At which biaxial strain in its plane does Sb2SeS2 (single layer) have an electron affinity of 4.34 eV, within 0.02 eV? The calculations below, done with r2SCAN in VASP, answer this. Settings other than -1.5, 0, +1.5 and +3 % cannot be run.

I started at 0 %, which gives 4.22 eV. This is below the target, and the direction is not yet known. A second run at +1.5 % gives 4.35 eV. That is close enough to 4.34 eV, so no further runs are needed.